Target: formation energy of -3.156 eV/atom, tolerance 0.100 eV/atom, among 11 crystals of space group I-42m. Formation energy is computed per candidate, using MACE-MPA-0 in MACE 0.3.16.

Earlier calculations supply volume per atom for all candidates, listed below.

<table>
<tr><th>candidate</th><th>volume per atom (Å³)</th></tr>
<tr><td>Zr3HfS8</td><td>20.974</td></tr>
<tr><td>SiGe7</td><td>22.902</td></tr>
<tr><td>SrCaPb2Se6</td><td>32.050</td></tr>
<tr><td>LiLaTi2O6</td><td>11.591</td></tr>
<tr><td>Zn3CdO4</td><td>13.420</td></tr>
<tr><td>Ga4As3P</td><td>22.878</td></tr>
<tr><td>LaTi2O6</td><td>13.056</td></tr>
<tr><td>NiCu2SnS4</td><td>19.199</td></tr>
<tr><td>In2CdGeBi4</td><td>37.583</td></tr>
<tr><td>ZnBePb2As4</td><td>25.454</td></tr>
<tr><td>Sc2ZrPbO6</td><td>12.866</td></tr>
</table>

Among crystals of space group I-42m, earlier results link a larger volume per atom to a higher formation energy in most cases. The search uses this to pick the next candidate.

Starting point ZnBePb2As4, result -0.002 eV/atom. The result is above target, so LiLaTi2O6, with a smaller volume per atom of 11.591 Å³, is next. It gives -3.161 eV/atom. That matches the target of -3.156 eV/atom, so this crystal is the answer. Search closed after two runs.